Finding the biaxial strain in the (010) plane that gives CoNi2PdSi8 (Cm) the wanted volume per atom

In this exercise, the biaxial strain in the (010) plane is varied until the volume per atom of CoNi2PdSi8 (Cm) lies within 0.02 Å³ of 13.59 Å³. The volume per atom is calculated with PBEsol in Quantum ESPRESSO. Runs can only be set up at the following settings: -0.8, 0, +0.8 and +1.6 %.

We start at -0.8 % and obtain 13.36 Å³. So far the result is too low, and it is known that stretching a crystal usually gives it more volume. The search therefore continues with +0.8 % and obtains 13.60 Å³. This result lies within the tolerance, and the search ends here. Between the runs, an interpolation puts the exact value of 13.59 Å³ at about +0.733 %.